Finding the pressure that gives Cr3MoO8 (Cmmm) a target lattice parameter b

At which pressure does the lattice parameter b of Cr3MoO8 (Cmmm) come to 6.4269 Å, within 0.0040 Å? Calculations with PBE in VASP 6.6.1 answer the question. For this question, the data set offers runs at 0, 1.5, 3 and 6 GPa and nowhere else.

Starting at 1.5 GPa, the calculation gives 6.4802 Å.

So far the result is too high. Because pressure usually shortens the lattice parameters, the next run uses 3 GPa and obtains 6.4615 Å.

Drawing a straight line through the last two results, we expect the target at about 5.8 GPa. The run at 6 GPa, the nearest option, yields 6.4265 Å.

This lies within the tolerance, so the search stops.